The biaxial strain in the (100) plane at which BiSbTe2Se (C2/m) attains a given strain normal to the plane

The task is to find the biaxial strain in the (100) plane that brings the strain normal to the plane of BiSbTe2Se (C2/m) to -1.6 %, within 0.3 %, with PBE+D3(BJ) calculations in Quantum ESPRESSO. Calculations are available only at -3, -1.5, +1.5 and +3 %.

The first run, at +3 %, gives -3.3 %. The value so far is too low. Since a crystal that is stretched in a plane usually gets thinner across it, the next setting is +1.5 %, which gives -1.7 %. This falls within the tolerance, which concludes the search.